Here the aim is to adjust the strain along [110] under uniaxial stress until the transverse strain of Ge3Sn (P-4m2) comes within 0.07 % of −0.34 %. Each run is a calculation with TPSS in VASP 6.6.1. In the present case, a calculation can be run at -2.4, -1.2, +1.2 and +2.4 % only.

To begin with, we try −2.4 %, and the result is 0.75 %.

The value so far is too high. We know that a crystal that is stretched in one direction usually shrinks across it, so the next setting to try is +1.2 %. It gives −0.34 %.

Since this value is close enough to the target of −0.34 %, the search is complete. It took two runs.